For Ti3Ta3Al2C4 (P-3m1), the task is to find the biaxial strain in the (0001) plane at which the density comes to 8.32 g/cm³, give or take 0.02 g/cm³. The runs were done with MACE-MPA-0 in MACE 0.3.16. Since the calculations can only be done at -1.2, 0, +1.2 and +2.4 %, the question really comes down to which of these settings gets closest.

I started at 0 %, which gives 8.45 g/cm³. The current result is too high, and stretching a crystal usually lowers its density. Putting those two together, the next setting to try was +2.4 %. It gave 8.18 g/cm³.

A linear estimate from the last two runs suggests +1.2 %. I ran the nearest available setting, +1.2 %, and got 8.31 g/cm³. That is within the tolerance, so the search stops here.